## Locating the biaxial strain in the (001) plane at which GeO2 (rutile) attains a given elastic constant C11

The aim here is to find the biaxial strain in the (001) plane for which GeO2 (rutile) has an elastic constant C11 of 332.3 GPa, within 6.0 GPa, using PBEsol calculations in Quantum ESPRESSO. Runs are limited to -1.5, 0, +1.5 and +3 %, and no intermediate settings are available.

The initial calculation at 0 % yields 290.9 GPa. This is too low, and a single run does not show which way to go, so a second run is made at -1.5 %. It gives 329.3 GPa. The target value is thus reached within the tolerance, and the search ends at this point.